### Search among crystals that contain antimony for a specified transverse speed of sound

Among 16 crystals that contain antimony, the one with a transverse speed of sound of 2.15 km/s, within 0.03 km/s, was sought. The transverse speed of sound was calculated for one candidate at a time with MACE-MPA-0+D3(BJ) in MACE 0.3.16.

The following table gives the known mean atomic mass of every candidate.

```
candidate       structure  mean atomic mass (u)
Li2TaSbO6              R3                    41
AlGa3In2Sb3As3         Cm                    88
AlGa5Sb2As4            P1                    77
Ga4Sb2AsP              Pm                    79
In6SbAs5             P3m1                    99
Zn4Si3GeSb8           P-4                    87
GaAlSb2             P-4m2                    85
Zn4Sn4SbP7             P1                    67
AlGa2SbAs2           Imm2                    73
B6Sb5N               P31m                    57
AlGaInSb3            P3m1                    96
CuSiSbS               R3m                    61
AlGa5Sb4As2            C2                    84
In4SbP3             P-43m                    84
GaInSb2               R3m                   107
In3SbAs2           Cmc2_1                   103
```

Earlier results for crystals that contain antimony show that those with a higher mean atomic mass mostly have a lower transverse speed of sound. This relation was used to guide the choice of candidates.

The first candidate is AlGa5Sb4As2, whose transverse speed of sound was calculated as 2.30 km/s. A crystal with a higher mean atomic mass was needed after this high value, and AlGa3In2Sb3As3, at 88 u, was calculated, giving 2.18 km/s. With this, the sought crystal was found after two runs in total.